Search among sheets that contain gallium for a given interlayer binding energy

This entry seeks a crystal with an interlayer binding energy of 0.294 J/m², within 0.005 J/m², among 8 sheets that contain gallium. Each candidate is calculated in turn with PET-MAD-S 1.6+D3(BJ), using UPET 0.3.1. The table below lists the layer spacing for each candidate, taken from earlier calculations.

\begin{tabular}{lrr}
\hline
candidate & form & layer spacing (Å) \\
\hline
GaInSeS & parallel, S over Se & 8.74 \\
GaS & parallel, S over S & 8.32 \\
GaInTe2 & turned 180°, Te over Te & 9.48 \\
GaInSe2 & turned 180°, Se over Ga & 8.25 \\
GaSbSe2S & turned 180°, Se over S & 9.94 \\
GaSe & turned 180°, Se over a hollow & 7.98 \\
Ga2TeSe & turned 180°, Se over Te & 8.95 \\
GaInS2 & turned 180°, S over Ga & 7.97 \\
\hline
\end{tabular}

In earlier results for sheets that contain gallium, those with a larger layer spacing have mostly shown a lower interlayer binding energy. The search makes use of this. The search begins with GaSbSe2S, which gives 0.212 J/m². The result falls short of the target. The next candidate is therefore Ga2TeSe, whose layer spacing is smaller at 8.95 Å, and it yields 0.165 J/m². The result for Ga2TeSe moved away from the target, against the rule of thumb, so the layer spacing evidently does not decide the matter alone. With the result below the target, GaInS2 follows, having a layer spacing of 7.97 Å, which is smaller. Its result is 0.306 J/m². From the last two results, a linear estimate suggests a layer spacing of about 8.05 Å. The remaining candidate nearest to this is GaSe (7.98 Å), giving 0.292 J/m². This crystal meets the target within the tolerance and is the one sought, found after four runs.